# Finding the biaxial strain in the (001) plane that gives NiCu5 (C2/m) a wanted in-plane stress

The question here concerns NiCu5 (C2/m): what biaxial strain in the (001) plane brings its in-plane stress to 4.944 GPa, give or take 0.600 GPa? Calculations with r2SCAN, carried out in VASP, provide the answer. A run is possible at each of -2, -1, +1 and +2 %, and these are the only settings we can use.

We begin at +1 %, where the calculation yields 3.153 GPa. The result up to this point is too low. It is known that more stretching needs more tensile stress, so the setting has to be shifted accordingly, and with +2 % the calculation gives 5.936 GPa. Between the neighbouring settings +1 % and +2 % the result passes the target of 4.944 GPa, but neither of them lands within the tolerance. The search therefore stops here, with +2 % as the closest setting at 5.936 GPa. Drawing a straight line between the two results, one would expect to hit the target at about +1.6 %.